Goal: find, among 10 crystals that contain lithium, a crystal whose c-axis lattice thermal conductivity at 300 K is within 0.8 W/(m K) of 7.9 W/(m K). The c-axis lattice thermal conductivity at 300 K of each candidate is calculated separately with r2SCAN in VASP 6.6.1. The mean atomic mass of each candidate, known beforehand, is listed here.

| candidate | mean atomic mass (u) |
|---|---|
| NaLi2LaP2 (P-3m1) | 39.62 |
| LiAlC2O6 (R-3) | 15.39 |
| LiAlO2 (I4_1/amd) | 16.48 |
| LiIrS2 (P-3m1) | 65.82 |
| LiAlO2 (P4_12_12) | 16.48 |
| LiCdSb (P6_3mc) | 80.37 |
| LiZnSb (P6_3mc) | 64.69 |
| Li2HfN2 (P-3m1) | 44.08 |
| KLiZnTe2 (I-4m2) | 73.32 |
| LiBO2 (I-42d) | 12.44 |

Within crystals that contain lithium, earlier results link a higher mean atomic mass to a lower c-axis lattice thermal conductivity at 300 K in most cases. Candidates are chosen with this in mind.

The search begins with LiCdSb, which gives 2.3 W/(m K).

Too low. Next is LiIrS2, whose mean atomic mass is lower at 65.82 u. Result: 2.2 W/(m K).

The result for LiIrS2 departs from the expected trend, which shows that the mean atomic mass is only a rough guide. The search proceeds. Since the value is below the target, the next candidate has a lower mean atomic mass: Li2HfN2 at 44.08 u, giving 7.7 W/(m K).

This crystal fits the requirement within the tolerance, which completes the search after three runs.